Which pressure gives Zr2Ni (I4/mcm) the wanted mean nearest-neighbour distance

The aim was to find the pressure at which the mean nearest-neighbour distance of Zr2Ni (I4/mcm) reached 2.6646 Å, within 0.0020 Å. Calculations with PBEsol in VASP 6.6.1 were used. Runs were possible only at 0, 1.5, 3 and 6 GPa.

The search started at 0 GPa, which gave 2.6757 Å. The value so far was too high. Since pressure usually brings the atoms closer together, the next run used 1.5 GPa, which gave 2.6655 Å. The tolerance was met at this point, and the search for 2.6646 Å was complete.